# Finding the biaxial strain in the (0001) plane that gives SrSb2O6 (P-31m) a chosen maximum zone-centre phonon frequency without LO shift

Sought: the biaxial strain in the (0001) plane at which SrSb2O6 (P-31m) has a maximum zone-centre phonon frequency without LO shift of 663.2 cm⁻¹, within 2.0 cm⁻¹. Calculations with PBE in VASP 6.6.1. Calculations can be run at -3.6, -2.4, -1.2 and 0 % and at no other settings.

At 0 %: 629.3 cm⁻¹. With the value from the extreme setting too low, the search moves inward to −1.2 %, which gives 637.8 cm⁻¹. Moving further the same way, to −2.4 %, gives 651.0 cm⁻¹. The last two runs, joined by a straight line, put the target near −3.5 %. At −3.6 %, the closest setting available: 662.4 cm⁻¹. With 662.4 cm⁻¹ at −3.6 %, the target of 663.2 cm⁻¹ is met after four runs.

All runs, in the order made:

| strain (%) | max. phonon at Γ, no LO shift (cm⁻¹) |
|---|---|
| 0 | 629.3 |
| −1.2 | 637.8 |
| −2.4 | 651.0 |
| −3.6 | 662.4 |